## Search over strain along [010] under uniaxial stress for the target band gap of LiAuTe (Fddd)

This memo records a search for the strain along [010] under uniaxial stress at which LiAuTe (Fddd) has a band gap of 1.18 eV, within 0.02 eV, using LDA in SIESTA. The geometries used here come from an earlier relaxation with PBE. The set of permitted settings is -3, -1.5, 0, +1.5 and +3 %. Runs outside this set are not possible.

The first run, at -3 %, gives 1.47 eV. The first run used an end setting of the range and the result was too high. Only settings on one side remain. The next run uses 0 %, which gives 1.26 eV. Drawing a straight line through the last two points puts the target near +1.1 %. The run at +1.5 %, the closest available setting, gives 1.18 eV. This satisfies the tolerance, so no further runs are needed. Total: three runs.